The aim is to find the pressure that brings the minimum direct gap of MgPbS2 (R3m) to 2.057 eV, to within 0.010 eV. Each run is a calculation with HSE06@PBE in GPAW. The crystal structures had been relaxed with LDA before these calculations. Calculations are available only at 0, 2, 4, 6 and 8 GPa.

The calculation at 2 GPa, the first in the series, gives 2.271 eV. The result lies above the target. Since one run cannot show the direction, a second one is made at 4 GPa. It yields 2.204 eV. The last two runs, joined by a straight line, point to about 8.4 GPa. The nearest setting on offer is 8 GPa. It gives 2.054 eV. Since the value is now within the tolerance, no further runs are needed. The search took three runs in all.